We looked for the thickness of a film with (001) faces at which the mean nearest-neighbour distance of Na2Be2O3 (P2_1/c) comes to 1.770 Å, give or take 0.001 Å. All runs were done with r2SCAN in the unnamed plane-wave code. Keep in mind that results exist only at 4.9, 7.4, 9.8 and 12.3 Å.

The first run, at 12.3 Å, gives 1.778 Å. An extreme setting was tried first. The value there is too high. Only one direction is left open. Setting 9.8 Å is run next. It yields 1.774 Å. Still short of the target, though moving the right way. Going on to 7.4 Å gives 1.770 Å. That counts as a match for the target, and the search ends here after three runs.